Among 16 films with (100) faces that contain selenium, I search for an ionisation energy of 5.832 eV within 0.050 eV, using HSE06@PBE in GPAW for one candidate after another. I used structures that had been relaxed beforehand with PBE.

For each candidate, the band gap is available from earlier calculations:

```
candidate             crystal structure                     film  band gap (eV)
GaPSe4(100)                         I-4                    6.0 Å          2.484
Sr3Cd3Ge3Te8Se4(100)                  –  13 Å, Se at the surface          1.258
Te5Se(100)                           C2                    5.8 Å          0.418
Li3PSe2S2(100)                  P-42_1m                   15.4 Å          2.842
ZnCd2Se3(100)                     I-4m2                    4.3 Å          2.760
Cd3TeSeS(100)                      Imm2                    8.9 Å          1.822
SrAgSeF(100)                     P4/nmm                    8.4 Å          1.669
GaTlTeSe(100)                    P4/mbm                    8.5 Å          1.192
In2Se3(100)                        Imm2                    4.2 Å          2.647
SiSnSeO3(100)                         –   9 Å, Se at the surface          0.901
BiSbSe3(100)                       Pnma                    5.8 Å          1.454
Ge4Se5S3(100)                        C2                    5.1 Å          1.444
MgZn2SeS2(100)                    I-4m2                    8.0 Å          3.309
GeSe2(100)                         Fdd2                   12.7 Å          1.836
In2SeS(100)                      Pmn2_1                    8.2 Å          2.048
GaInTeSe(100)                        C2                   12.7 Å          1.258
```

For films with (100) faces that contain selenium, a larger band gap has mostly gone with a higher ionisation energy in earlier results, and this guided my choice.

My first calculation is for Te5Se(100) and gives 5.722 eV.

Too low, so next comes SiSnSeO3(100) with a larger band gap of 0.901 eV, giving 5.509 eV.

Contrary to the rule of thumb, SiSnSeO3(100) took the value further from the target. The band gap clearly does not decide everything, and I go on. To bring the value up, I pick Ge4Se5S3(100), with a larger band gap (1.444 eV), and get 5.790 eV.

This crystal meets the target of 5.832 eV, which ends the search.